**Searching crystals that contain sulfur for a chosen effective hole mass**

Among 10 crystals that contain sulfur, we look for one with an effective hole mass of 0.16 mₑ, within 0.02 mₑ. The effective hole mass is calculated with PBE+D3 using SIESTA, for one candidate after another. We begin with what is already known. Earlier calculations provide the band gap for every candidate, and these values are collected here.

| candidate | structure | band gap (eV) |
|---|---|---|
| InAgTeS | I2_12_12_1 | 0.358 |
| ZnCd5Se4S2 | P3m1 | 0.847 |
| BiSBr | Pnma | 1.750 |
| La2TeS2 | I4/mmm | 1.042 |
| GaInS2 | R3m | 0.883 |
| Sb4SeS3I4 | Pm | 1.315 |
| Ga2In2Se3S | Cm | 0.435 |
| Mg2HgS3 | P6_3mc | 1.402 |
| Cd3HgSeS3 | Pm | 0.582 |
| MgHgS2 | R3m | 0.932 |

Earlier results for crystals that contain sulfur show that those with a larger band gap mostly have a larger effective hole mass, and this guides the choice of candidates.

1. First we calculate Mg2HgS3 and obtain 0.50 mₑ.
2. This is too high, so a crystal with a smaller band gap comes next: ZnCd5Se4S2, with 0.847 eV. It gives 0.31 mₑ.
3. A straight line through the last two results puts the target at a band gap of about 0.409 eV. Of the remaining candidates, Ga2In2Se3S comes nearest, with 0.435 eV, and gives 0.16 mₑ.

Since the result lies within the tolerance of the target, this is the crystal we were searching for.